# Adjusting biaxial strain in the (0001) plane to reach a set minimum direct gap for MoS2 (P6_3/mmc)

For MoS2 (P6_3/mmc), the biaxial strain in the (0001) plane giving a minimum direct gap of 1.448 eV within 0.020 eV is sought by calculation (LDA, GPAW 26.7.0). All structures had been relaxed with PBE+D3(BJ) prior to the calculations. Settings that can be run are limited to 0, +1.2, +2.4 and +3.6 %.

Starting at +1.2 %, the result is 1.555 eV. Too high. One run does not show which way to go, so a second run at +3.6 %: 1.331 eV. Straight-line estimate: +2.3 %. Next run at the nearest available setting, +2.4 %. Result 1.437 eV. The target was 1.448 eV, and this result is within tolerance. Done.